## Finding the right pressure for a target mean nearest-neighbour distance in GaAlN2 (R3m)

For GaAlN2 (R3m), I searched for the pressure that sets its mean nearest-neighbour distance to 1.900 Å, within 0.001 Å, using PBEsol in VASP. I could only run the calculations at 0, 1.5, 3 and 4.5 GPa, so the answer has to come from those settings.

I started at 3 GPa and got 1.896 Å. So far the value was too low. It is well established that pressure usually brings the atoms closer together, so the next setting to try was 1.5 GPa, and it gave 1.900 Å. That is close enough to the target of 1.900 Å, so the search ends after two runs.